## Matching a wanted defect formation energy across point defects in crystals that contain tin

Sought among 9 point defects in crystals that contain tin: a defect formation energy of 1.8 eV, within 0.1 eV. Candidates are calculated one at a time with r2SCAN in GPAW 26.7.0.

Known outward shifts of the neighbours of the candidates, taken from earlier calculations, are listed below.

| candidate | crystal structure | defect | mean outward shift of neighbours (Å) |
|---|---|---|---|
| SiGeSn2O8 | I-4 | O vacancy (next to 1 Ge), cell of 23 atoms | -0.3 |
| Si5Ge6Sn | Pm | Si-on-Ge antisite (site 6 of 6), cell of 24 atoms | 0.0 |
| YAuSn | half-Heusler | Au vacancy, cell of 23 atoms | -0.1 |
| GeSnSeS | R3m | Ge vacancy, cell of 27 atoms | 0.1 |
| Si2GeSnO8 | C2 | O vacancy (site 2 of 4), cell of 23 atoms | -0.3 |
| Sn3TeSeS | P3m1 | Sn vacancy (next to 3 S and 3 Se), cell of 23 atoms | 0.2 |
| SiGeSn | P3m1 | Ge vacancy (next to 4 Sn), cell of 23 atoms | -0.2 |
| SnC | P6_3mc | C vacancy (site 2 of 2), cell of 31 atoms | 0.0 |
| Si5GeSn2 | P-42m | Si vacancy (next to 1 Ge, 1 Si and 2 Sn), cell of 31 atoms | -0.2 |

Earlier results for point defects in crystals that contain tin show that a larger outward shift of the neighbours mostly goes with a lower defect formation energy. This guides the choice of candidates.

The Si vacancy in Si5GeSn2 first. Its defect formation energy comes out as 2.3 eV.

The value is above the target, so the next candidate has a larger outward shift of the neighbours. This is the Au vacancy in YAuSn (-0.1 Å), which gives 1.8 eV.

Close enough to 1.8 eV, so this is the crystal sought.